# Crystals of space group Imm2: selection by band gap

A search was made among 10 crystals of space group Imm2 for a band gap of 1.04 eV, within 0.07 eV, with each candidate calculated in turn using RPBE+D3 in GPAW. The atomic positions and cell shapes were taken from an earlier relaxation with PBEsol.

The candidates are listed below together with their mean atomic mass, which was known in advance.

\begin{tabular}{lr}
\hline
candidate & mean atomic mass (u) \\
\hline
CdHg2Te2S & 133.5 \\
AlIn2N3 & 49.8 \\
ZnHg2Te2S & 125.6 \\
Ga2InSbN2 & 67.3 \\
BeHg2Te2S & 116.2 \\
GaIn2P3 & 65.4 \\
GaSb2P3 & 67.7 \\
Al2GaP3 & 36.1 \\
AlGa2N3 & 34.7 \\
MgHg2Te2S & 118.8 \\
\hline
\end{tabular}

Earlier work on crystals of space group Imm2 had shown a general tendency for a higher mean atomic mass to accompany a smaller band gap, and the search followed this tendency.

The first calculation, for Al2GaP3, yielded 1.69 eV. The value lay above the target, so the search moved to a higher mean atomic mass. For GaIn2P3, with 65.4 u, the calculation gave 1.04 eV. The value agreed with the target of 1.04 eV, so this crystal was taken as the one sought.